## Dependence of the density of AlB2N3 (I-4m2) on biaxial strain in the (001) plane

Target: a density of 3.369 g/cm³ for AlB2N3 (I-4m2), to within 0.008 g/cm³. Variable: biaxial strain in the (001) plane. Calculations: PBEsol, Quantum ESPRESSO 7.5. Calculations are available only at -1.6, -0.8, 0, +0.8 and +1.6 %.

At -1.6 %, the calculation yields 3.527 g/cm³. It is known that stretching a crystal usually lowers its density. As the value so far is too high, the search continued with 0 %. The result was 3.446 g/cm³. By a linear estimate from the two latest runs, the target lies at about +1.52 %. The run is made at +1.6 %, the nearest possible setting, and gives 3.369 g/cm³. This meets the target within the tolerance. No further runs were made.